Target: a minimum direct gap of 2.89 eV, within 0.07 eV. The candidates are 10 crystals of four elements. We run LDA calculations in Quantum ESPRESSO, one crystal after another. Earlier calculations give the mean nearest-neighbour distance of each candidate. The table below lists them.

| candidate | mean nearest-neighbour distance (Å) |
|---|---|
| K5AuAsP (P6_3mc) | 2.879 |
| BaCaTi2O6 (P4/mmm) | 2.079 |
| CsBa2PI2 (P-6m2) | 3.388 |
| Mo2TeSeS2 (P3m1) | 2.462 |
| ScNbPb2O6 (Pmm2) | 2.026 |
| Hf2SiSnO8 (I-4m2) | 1.826 |
| Li2NbBiO6 (R3) | 1.997 |
| YScGaN3 (P3m1) | 2.219 |
| Sr2MgSO6 (Fm-3m) | 1.897 |
| Zn2BeTeSe2 (P3m1) | 2.336 |

Among crystals of four elements, a larger mean nearest-neighbour distance mostly goes with a smaller minimum direct gap. This comes from earlier results. It helps us pick the next candidate.

1. We start with CsBa2PI2. The result is 1.20 eV.
2. This is too low. So we pick a crystal with a smaller mean nearest-neighbour distance: Mo2TeSeS2, at 2.462 Å. It gives 1.27 eV.
3. Below target. The next choice is Hf2SiSnO8, with a smaller mean nearest-neighbour distance of 1.826 Å. Its result is 3.60 eV.
4. A straight line through the last two points hits the target near a mean nearest-neighbour distance of 2.020 Å. The best remaining match is ScNbPb2O6, at 2.026 Å. Its result is 2.29 eV.
5. A linear estimate from the last two points suggests a mean nearest-neighbour distance near 1.934 Å. The closest remaining crystal is Sr2MgSO6, at 1.897 Å. The result is 2.64 eV.

Status: finished, no crystal found. From the results and the search rule, the wanted crystal would need a mean nearest-neighbour distance from 1.826 Å to 1.897 Å. No remaining candidate has a mean nearest-neighbour distance in that span. The closest value was the one for Sr2MgSO6, at 2.64 eV.